This search goes through 14 crystals of two elements to find one whose mean nearest-neighbour distance is 2.271 Å, within 0.040 Å. Candidates are run one at a time with TPSS in VASP. For every candidate, the mean atomic mass is known beforehand and given below.

| candidate | structure | mean atomic mass (u) |
|---|---|---|
| YbSe | rock salt | 126.0 |
| HfSi | Cmmm | 103.3 |
| TiN | rock salt | 30.9 |
| TaPd3 | I4/mmm | 125.1 |
| ZrN | rock salt | 52.6 |
| NiCu2 | fluorite | 61.9 |
| PdSn | CsCl type | 112.6 |
| InP | WC type | 72.9 |
| ScN | zinc blende | 29.5 |
| Cu2O | Pn-3m | 47.7 |
| GeSe | rock salt | 75.8 |
| KP2 | cubic Laves | 33.7 |
| InN | NiAs type | 64.4 |
| SrC2 | I4/mmm | 37.2 |

The search is guided by a trend seen in earlier results for crystals of two elements. Those with a higher mean atomic mass mostly also have a larger mean nearest-neighbour distance.

1. The first candidate is TaPd3, and its mean nearest-neighbour distance comes out as 2.758 Å.
2. The result is above the target. We move to a crystal with a lower mean atomic mass, GeSe at 75.8 u, and obtain 2.794 Å.
3. The result for GeSe does not follow the rule of thumb and moves away from the target. We keep in mind that the mean atomic mass is not the only factor and go on. Since the value is too high, we pick TiN, whose mean atomic mass is lower at 30.9 u. The calculation gives 2.123 Å.
4. Fitting a straight line to the last two results places the target at a mean atomic mass of about 40.8 u. SrC2, at 37.2 u, is the closest of those left, and its result is 1.763 Å.
5. The result for SrC2 moved away from the target, against the rule of thumb, so the mean atomic mass is not all that counts. The search goes on. Since the value is too low, we pick InP, whose mean atomic mass is higher at 72.9 u. The calculation gives 2.797 Å.
6. A linear estimate based on the last two results points to a mean atomic mass of about 54.7 u. The nearest candidate still available is ZrN, with 52.6 u. It gives 2.296 Å.

That settles it after six runs: this crystal is the one we were looking for.